Target: a volume per atom of 15.11 Å³ for Si2GeO6 (C222), within 0.02 Å³. The biaxial strain in the (001) plane is varied, and each run is calculated with rigid-ion Morse in LAMMPS. The available settings are limited to -2, -1, 0, +1 and +2 %.

The first run, at 0 %, gives 14.89 Å³. The result so far is too low. The search continues on the side indicated by the fact that stretching a crystal usually gives it more volume, with +2 % giving 15.10 Å³. With the target of 15.11 Å³ met within tolerance, no further run is needed. The search took two runs.